We search 13 films with (11-20) faces that contain tellurium for an ionisation energy of 5.826 eV, within 0.070 eV, using HSE06@PBE calculations in GPAW 26.7.0, one candidate after another. Before these calculations, the structures had been relaxed with another method, PBEsol.

Known from earlier calculations, the band gap of each candidate is given in the following table.

```
candidate          crystal structure                    film  band gap (eV)
Na2Li2TeSe(11-20)                R3m                   4.7 Å           3.06
Zn2Cd2TeS3(11-20)                  –  8 Å, Te at the surface           3.12
Zn3Te2Se(11-20)                 P3m1                   8.4 Å           2.61
MgTe(11-20)                 wurtzite                  11.4 Å           3.44
NaSbTeSe(11-20)                  R3m                  10.6 Å           1.24
CaPbTeSe(11-20)                    –  9 Å, Se at the surface           2.06
LiSbTe2(11-20)                 P-3m1                   4.3 Å           1.44
Ge2SnTe2Se(11-20)               P3m1                   6.3 Å           0.63
CdTe(11-20)                 wurtzite                   9.2 Å           2.37
Pb2TeS(11-20)                   P3m1                   6.5 Å           0.93
Mg3TeSeS(11-20)                 P3m1                   4.2 Å           3.77
MgZnHgTe3(11-20)                P3m1                   6.7 Å           2.25
ZnTe(11-20)                 wurtzite                   4.3 Å           3.57
```

In earlier results for films with (11-20) faces that contain tellurium, crystals with a larger band gap mostly show a higher ionisation energy. That is the rule used here to select candidates.

The search begins with Zn2Cd2TeS3(11-20), whose ionisation energy is 6.463 eV.

Since the result is too high, we pick a crystal with a smaller band gap, namely MgZnHgTe3(11-20) (2.25 eV), and get 5.699 eV.

The last two results, joined by a straight line, point to a band gap of about 2.39 eV. Of those left, CdTe(11-20) with 2.37 eV is nearest. It yields 5.818 eV.

That is within the tolerance, so this crystal is the answer, found after three runs.